## Screening crystals that contain magnesium for a given minimum direct gap

The task is to find, among 9 crystals that contain magnesium, a crystal with a minimum direct gap of 6.215 eV, within 0.100 eV. We calculate the minimum direct gap for one candidate after another, with LDA in GPAW. All structures had first been relaxed with PBE, and the calculations were then done on those structures.

We already know the mean atomic mass of each crystal, and the table gives these values.

```
candidate	structure	mean atomic mass (u)
MgF2	Imma	20.8
Sr2MgWO6	I4/m	47.9
MgTiO3	R3c	24.0
MgHfSi2O7	C2	33.7
MgZn7O8	P3m1	38.1
SrMgBr4	R-3m	71.9
MgTi2O5	Cmcm	25.0
MgPbTeSe	P3m1	109.5
Mg2ZrGeO6	R3	30.8
```

In earlier results for crystals that contain magnesium, crystals whose mean atomic mass is higher mostly have a minimum direct gap that is smaller. This gives us a reasonable order in which to try the candidates. Our starting candidate is MgTi2O5. Its minimum direct gap turns out to be 2.699 eV. The result is below the target. We therefore choose a candidate with a lower mean atomic mass, namely MgF2 at 20.8 u, and obtain 6.272 eV. With 6.272 eV, MgF2 meets the target of 6.215 eV. In total, two runs were needed.